For PdTe2 (CdI2 type), we look for the thickness of a film with (10-10) faces at which the surface energy comes to 0.59 J/m², within 0.01 J/m². Each run is a calculation with PBEsol in Quantum ESPRESSO. Calculations are available only at the following settings: 7, 10.5, 14 and 17.5 Å.

We start at 10.5 Å and obtain 0.54 J/m². The value is too low. Since one run cannot tell us in which direction to move, we try a second setting, 17.5 Å, and obtain 0.60 J/m². The search therefore ends after two runs, since the result is within the tolerance.